The volume per atom is calculated with PBE+D3(BJ) in Quantum ESPRESSO for one candidate at a time, until one of 9 crystals of space group Pm-3m gives 22.14 Å³ within 0.90 Å³. The mean atomic mass, already known for each candidate, is listed below.

| candidate | mean atomic mass (u) |
|---|---|
| Ca3SbAs | 63 |
| Sb | 122 |
| Mg3ZnO4 | 25 |
| Ba3CdF8 | 56 |
| As | 75 |
| Bi | 209 |
| Sn | 119 |
| Mg4SO3 | 22 |
| LaB6 | 29 |

In choosing among the candidates, use is made of the observation that, for crystals of space group Pm-3m, a higher mean atomic mass mostly goes with a larger volume per atom.

1. First, Ca3SbAs is calculated. Its volume per atom is 31.71 Å³.
2. This is too high, so a crystal with a lower mean atomic mass is taken next: Mg4SO3, with 22 u. It gives 11.59 Å³.
3. The linear estimate based on the last two results is a mean atomic mass of 43 u. Ba3CdF8, with 56 u, is the closest candidate left, and 18.35 Å³ is obtained.

The search was ended without a match. From the results obtained and the rule applied in the search, the wanted crystal is expected to have a mean atomic mass between 56 u and 63 u, but none of the untried candidates falls in this range. The closest value was found for Ba3CdF8, at 18.35 Å³.